Biaxial strain in the (001) plane and the volume per atom of SnTe (rock salt)

The task is to find the biaxial strain in the (001) plane that brings the volume per atom of SnTe (rock salt) to 34.67 Å³. A deviation of up to 0.20 Å³ is accepted. We use PBE in Quantum ESPRESSO. Only the settings -3, -1.5, 0, +1.5 and +3 % are available for runs.

The first run, at 0 %, gives 32.78 Å³. The value so far is too low. It is known that stretching a crystal usually gives it more volume. The next run therefore used +1.5 % and gave 33.74 Å³. The last two runs suggest, on a straight line, about +3.0 %. So the next run is at +3 %, the nearest setting. It gives 34.74 Å³. This meets the target of 34.67 Å³ within the tolerance. The search ends after three runs.

The table below lists all runs in the order they were made.

```
strain (%)  volume per atom (Å³)
0                          32.78
1.5                        33.74
3                          34.74
```